Calculations with PBEsol in GPAW are used to find, among 13 crystals of space group P6_3/mmc that contain tellurium, one whose density equals 7.216 g/cm³ within 0.200 g/cm³. One candidate is calculated at a time.

The candidates and their known mean atomic mass are as follows.

| candidate | mean atomic mass (u) |
|---|---|
| HgTe | 164.09 |
| GaInTe3 | 113.47 |
| ZnTe | 96.49 |
| NiTe | 93.15 |
| CaTe | 83.84 |
| Na2Te | 57.86 |
| PbTe | 167.40 |
| KLiTe2 | 75.31 |
| TaPbTe3 | 154.19 |
| CsTaTe3 | 139.33 |
| GeTe | 100.11 |
| SnTe | 123.16 |
| BaTaTe3 | 140.22 |

The choice of candidate is guided by earlier results for crystals of space group P6_3/mmc that contain tellurium: where the mean atomic mass is higher, the density is mostly higher as well. The search starts with CsTaTe3, which gives 6.772 g/cm³. Since the result is below target, TaPbTe3 is chosen for its higher mean atomic mass of 154.19 u. It gives 8.903 g/cm³. A straight line through the last two results puts the target at a mean atomic mass of about 142.43 u. Of the remaining candidates, BaTaTe3 comes nearest (140.22 u) and gives 7.546 g/cm³. The search ended without a match. Taken together, the results so far and the search rule place the wanted crystal at a mean atomic mass between 139.33 u and 140.22 u, but none of the untried candidates falls in that range. The closest result was that of BaTaTe3, at 7.546 g/cm³.